Sifting through crystals with the zinc-blende structure in pursuit of a given transverse speed of sound

Here the search runs over 14 crystals with the zinc-blende structure: the aim is a transverse speed of sound of 1.587 km/s, within 0.300 km/s, and each candidate is calculated on its own with LAK in VASP. For every candidate, the mean atomic mass is known in advance:

```
candidate  mean atomic mass (u)
AlP                        29.0
SnC                        65.4
SiC                        20.0
SiSn                       73.4
BAs                        42.9
InAs                       94.9
SiGe                       50.4
BP                         20.9
GaN                        41.9
CdS                        72.2
GaP                        50.3
InP                        72.9
HgS                       116.3
BN                         12.4
```

Among crystals with the zinc-blende structure, a higher mean atomic mass has usually gone together with a lower transverse speed of sound. That pattern steers the search.

1. The search opens with InAs, and the result is 2.243 km/s.
2. The last result is too high. Going to a higher mean atomic mass means HgS, with 116.3 u, and its result is 1.468 km/s.

This crystal is the one the search set out to find.